### Screening films with (110) faces for a target ionisation energy

Which of 12 films with (110) faces has an ionisation energy of 6.5 eV, within 0.1 eV? The ionisation energy is calculated for one candidate at a time with HSE03 in VASP 6.6.1. The calculations start from structures that had already been relaxed with r2SCAN. The candidates and their band gap, as found in earlier calculations, are as follows.

| candidate | crystal structure | film | band gap (eV) |
|---|---|---|---|
| BSb(110) | zinc blende | 9.2 Å | 0.7 |
| TlPbI3(110) | Cmcm | 4.4 Å | 2.2 |
| ZrSnS4(110) | Imma | 5.1 Å | 2.0 |
| GaCuTe2(110) | I-42d | 8.5 Å | 1.5 |
| Sn4PbSe5(110) | I4/mmm | 6.0 Å | 1.1 |
| Ga3AsN2(110) | Cmc2_1 | 10.3 Å | 1.9 |
| ZnO(110) | rock salt | 7.6 Å | 0.9 |
| InSb(110) | zinc blende | 9.2 Å | 1.2 |
| CuInS2(110) | I-42d | 9.7 Å | 1.5 |
| ZnSnSb2(110) | I-42d | 4.5 Å | 0.9 |
| Si2GeC(110) | I-42d | 3.5 Å | 1.1 |
| BAs(110) | zinc blende | 11.8 Å | 0.7 |

In earlier results for films with (110) faces, band gap and ionisation energy have mostly risen together, a larger band gap going with a higher ionisation energy. This helps decide which candidate to try.

The first candidate is ZnO(110), with an ionisation energy of 5.8 eV. That is too low, so a crystal with a larger band gap comes next: GaCuTe2(110), whose band gap is 1.5 eV. It gives 5.2 eV. The result for GaCuTe2(110) does not follow the rule of thumb and lies further from the target. Other factors besides the band gap play a part, and the search goes on. Since the value is too low, the search turns to a larger band gap, choosing TlPbI3(110) (2.2 eV). It gives 6.5 eV. Since the value is within the tolerance, this crystal is the answer, and no further crystals need to be checked.